Using PBE in VASP, the biaxial strain in the (001) plane is varied until the strain normal to the plane of TiNbVO6 (Cm) lies within 0.3 % of 2.7 %. The available settings were limited to -3, -1.5, +1.5 and +3 %.

A first run is made at −3 % and gives 3.5 %. It is known that a crystal that is stretched in a plane usually gets thinner across it. With the current value too high, this points to −1.5 %, and the result there is 1.8 %. The search ends without a match. Settings −3 % and −1.5 % are neighbours and their results bracket 2.7 %, yet both fall outside the tolerance. Of the two, −3 % comes closest at 3.5 %. Linear interpolation puts the target at about −2.3 %.